Our question is simple to state: what thickness of a film with (110) faces brings the mean nearest-neighbour distance of Cu (fcc) to 2.4643 Å, to within 0.0006 Å? Calculations with PBEsol in GPAW will tell us. Runs are available at 3.8, 5.1, 6.3 and 7.6 Å and at no other settings.

Starting at 3.8 Å, the calculation returns 2.4346 Å. The value from the first run, made at the end of the range, is too low. The remaining settings all lie on one side, so 6.3 Å comes next. It yields 2.4629 Å. We are closer but not there yet. A run further on, at 7.6 Å, gives 2.4644 Å. That is within the tolerance, and no further runs are needed.